Using PBE in VASP, the surface energy was calculated for one candidate at a time, to find which of 10 films that contain ruthenium reaches 2.0 J/m², within 0.1 J/m².

The mean nearest-neighbour distance of each candidate is known from earlier calculations and listed below.

| candidate | crystal structure | film | mean nearest-neighbour distance (Å) |
|---|---|---|---|
| RhRu3(010) | Pmmn | 6.5 Å | 2.603 |
| AgRu(11-20) | WC type | 4.0 Å | 2.555 |
| TiTaRu2(110) | Heusler | 8.8 Å | 2.626 |
| PdRuSi4(11-20) | R-3m | 4.0 Å | 2.418 |
| IrRuSi4(11-20) | R-3m | 6.0 Å | 2.410 |
| RhRu2(0001) | CdI2 type | 13.2 Å | 2.647 |
| NiPdRuSi6(100) | I4mm | 3.9 Å | 2.361 |
| NbRu3(111) | Cu3Au type | 6.7 Å | 2.676 |
| RuAs2(100) | Pnnm | 13.7 Å | 2.430 |
| RuP4(010) | P-1 | 13.2 Å | 2.233 |

The choice is guided by earlier results for films that contain ruthenium. In these, crystals with a larger mean nearest-neighbour distance mostly also have a higher surface energy. Starting with NbRu3(111), the calculated surface energy is 2.3 J/m². Since the value is too high, the next candidate should have a smaller mean nearest-neighbour distance. That is RhRu3(010), at 2.603 Å, and it yields 2.5 J/m². Here RhRu3(010) moved the result away from the target, against expectation from the rule of thumb. The mean nearest-neighbour distance alone does not settle it, and we go on. Since the value is too high, the next candidate should have a smaller mean nearest-neighbour distance. That is RuAs2(100), at 2.430 Å, and it yields 2.0 J/m². So this is the crystal we were after, and no further candidates need checking.